Sought is a crystal among 12 crystals of four elements whose minimum optical phonon frequency is 71.5 cm⁻¹ (within 5.0 cm⁻¹). Candidates are calculated one after the other with PET-OMAD-S, using UPET.

Values of bulk modulus, known for each candidate from previous calculations, are summarised in the following table.

| candidate | structure | bulk modulus (GPa) |
|---|---|---|
| KNaHgTe2 | P-4m2 | 23.6 |
| K2TaAsO6 | Fm-3m | 185.5 |
| Cu2Ag2TeSe | P4mm | 73.9 |
| BaSrPd4P4 | C2/m | 108.8 |
| Zn2Cd4Se3S3 | P3m1 | 57.8 |
| Hf2NbCN2 | Imm2 | 262.3 |
| In3SbAsP | Imm2 | 52.1 |
| Ba2Li2Cd3Sn3 | Cm | 33.8 |
| In7Cu2Ag2Au | P2 | 71.4 |
| TaNbMo4P6 | Cm | 205.6 |
| TaWCN | P31m | 343.1 |
| Nb4AlRuC2 | P-3m1 | 197.0 |

Earlier results for crystals of four elements show that those with a higher bulk modulus mostly have a higher minimum optical phonon frequency. This was used to guide the choice of candidates.

TaWCN is calculated first, and its minimum optical phonon frequency comes out as 151.9 cm⁻¹.

The value lies above the target, and a candidate with a lower bulk modulus is taken: TaNbMo4P6 (205.6 GPa), which gives 140.6 cm⁻¹.

The result is above the target. In7Cu2Ag2Au, whose bulk modulus is lower (71.4 GPa), is calculated next, and 22.6 cm⁻¹ is obtained.

Fitting a straight line to the last two results gives a bulk modulus of about 127.0 GPa. So BaSrPd4P4 is next, at 108.8 GPa. Its result is 68.8 cm⁻¹.

This crystal matches the target of 71.5 cm⁻¹ within the tolerance and is taken as the result of the search.